We look for the share of Zn replaced by Mg at which the formation energy of Zn6Al3GaO12 (Cm) reaches −2.57 eV/atom, within 0.03 eV/atom, using PBE in the unnamed plane-wave code. Any run has to use one of 0, 16.7, 50, 83.3 and 100 %.

The first run, at 16.7 %, gives −2.03 eV/atom.

That is too high, and one run does not show which way to go, so a second run follows at 50 %. It gives −2.26 eV/atom.

Next, a linear estimate: about 95 %. The nearest available setting is 100 %, and it gives −2.58 eV/atom.

That is close enough to the target of −2.57 eV/atom, and the search stops here.